To find the biaxial strain in the (0001) plane that gives MgZnO2 (R3m) a minimum direct gap of 3.481 eV (within 0.005 eV), I ran a series of HSE06@PBE calculations in GPAW. All structures used here come from an earlier relaxation with PBEsol. Only the following settings can be run: -1.6, -0.8, 0, +0.8 and +1.6 %.

The first run, at +1.6 %, gives 3.406 eV.

The first run used a setting at one end of the range, and its value came out too low. That leaves only the settings on one side, so the next run uses 0 %. It gives 3.459 eV.

Drawing a straight line through the last two points puts the target near −0.66 %. I used −0.8 %, the closest available setting, and got 3.479 eV.

That falls within the tolerance around the target, which ends the search.